## The strain along [001] under uniaxial stress at which GeSe (Pnma) reaches a given band gap

For GeSe (Pnma), the band gap should be 0.521 eV, within 0.008 eV. Which strain along [001] under uniaxial stress gives this? rev-vdW-DF2 calculations in VASP 6.6.1 are used to find out. The available settings are -4.5, -3, -1.5 and 0 %, and no others.

First run: 0 %. Result: 0.618 eV.
Run one used an end setting and came out too high. That leaves settings on one side only. Next is -3 %, which gives 0.472 eV.
From the last two runs, a straight line puts the target at about -2.0 %. The nearest setting is -1.5 %. There we get 0.519 eV.
This is within the tolerance. The search ends.

The table below lists all runs in the order in which they were made.

```
strain (%)  band gap (eV)
0                   0.618
-3                  0.472
-1.5                0.519
```